This search concerns Sn (diamond): which biaxial strain in the plane normal to [111] brings its pressure to 1.0 GPa, within 0.1 GPa? Each run is a calculation with r2SCAN in the unnamed code. The runs are restricted to the settings -2.5, -2.08, -1.67, -1.25, -0.83 and −0.42 %. Intermediate values cannot be computed.

The search begins at −2.5 %, with a result of 1.8 GPa. It is known that stretching a crystal lowers the pressure in it. With the current value too high, this points to −1.25 % as the next setting, which gives 0.8 GPa. A straight line through the last two runs reaches the target at about −1.50 %. The nearest setting available is −1.67 %, which gives 1.1 GPa. The result lies within the tolerance of the target value, so the search is complete after three runs.